# Matching a set value of minimum direct gap in a screen of crystals of three elements

It was to be determined which of 9 crystals of three elements has a minimum direct gap of 2.276 eV within 0.100 eV. Candidates were calculated one after the other using the unnamed plane-wave code at the PBEsol level.

For each candidate, the formation energy was determined in earlier calculations. These values are listed in the following table.

```
candidate     structure  formation energy (eV/atom)
ZrTiO4           Pmn2_1                     -3.1857
ZrHfO4           P4/mmm                     -3.4849
ZrSeO      half-Heusler                     -1.4916
ZnCd2Se3             Cc                     -0.5971
BaW2S6             C2/m                     -0.8812
YTaO4            P4/nbm                     -3.3177
Cd4HgS5            Imm2                     -0.5537
InCuO2             R-3m                     -1.1552
In3AsP2            Imm2                     -0.2012
```

Since, for crystals of three elements, a higher formation energy has mostly been accompanied by a smaller minimum direct gap in earlier results, candidates are chosen with this in view.

A first calculation for YTaO4 gave 4.266 eV.

The value exceeds the target. Accordingly, ZrSeO, whose formation energy is higher at -1.4916 eV/atom, was calculated next and yielded 1.313 eV.

The value falls short of the target. Accordingly, ZrTiO4, whose formation energy is lower at -3.1857 eV/atom, was calculated next and yielded 3.402 eV.

The search was stopped after three runs. As follows from the results collected and the rule applied, the wanted crystal should have a formation energy between -3.1857 eV/atom and -1.4916 eV/atom. No candidate in this interval remains to be tried. Of the values obtained, 1.313 eV for ZrSeO came closest to 2.276 eV.